Searching crystals with the rock-salt structure for a chosen elastic constant C44

Among 14 crystals with the rock-salt structure, we look for one with an elastic constant C44 of 45 GPa, within 7 GPa. The elastic constant C44 is calculated with WC using SIESTA 5.4.2, for one candidate after another. Each candidate's volume per atom has been calculated before, and the values are summarised below.

| candidate | volume per atom (Å³) |
|---|---|
| TiN | 9.4 |
| ZrC | 12.8 |
| CdO | 13.0 |
| NiO | 8.9 |
| ScN | 11.2 |
| NbC | 11.1 |
| SnO | 16.2 |
| RbH | 26.1 |
| NbN | 10.6 |
| CdS | 19.6 |
| PbTe | 33.8 |
| GaN | 9.6 |
| CsH | 30.7 |
| MgO | 9.6 |

The choice is guided by earlier results for crystals with the rock-salt structure. In these, a larger volume per atom mostly comes with a lower elastic constant C44.

1. The first candidate is NiO, with an elastic constant C44 of 55 GPa.
2. This is above the target. A larger volume per atom should help. GaN has a volume per atom of 9.6 Å³, and its result is 223 GPa.
3. GaN does not behave as the rule of thumb predicts, since its result moved away from the target. So other factors besides the volume per atom play a part, and the search continues. To bring the result down, CsH is calculated next, with a larger volume per atom of 30.7 Å³. It gives 6 GPa.
4. A linear estimate from the two most recent results suggests a volume per atom of roughly 26.9 Å³. The closest candidate left is RbH, at 26.1 Å³, which yields 6 GPa.
5. That is too low, so the next candidate should have a smaller volume per atom: CdS, at 19.6 Å³. It gives 29 GPa.
6. A straight line through the last two results puts the target at a volume per atom of about 15.1 Å³. Of the remaining candidates, SnO comes nearest, with 16.2 Å³, and gives 43 GPa.

SnO meets the target with 43 GPa. The search took six runs.